The task is to locate the biaxial strain in the (10-10) plane at which SiC (P6_3mc) reaches a volume per atom of 11.06 Å³, with a tolerance of 0.05 Å³. Calculations were done with PBE in the unnamed plane-wave code. Only the following settings can be checked: -3, -1.5, 0, +1.5 and +3 %.

Run 1 was made at 0 % and gave 10.50 Å³.

Current result: too low. It is known that stretching a crystal usually gives it more volume. That points to +3 %, which gives 11.04 Å³.

That is within tolerance of the target, so the search stops here.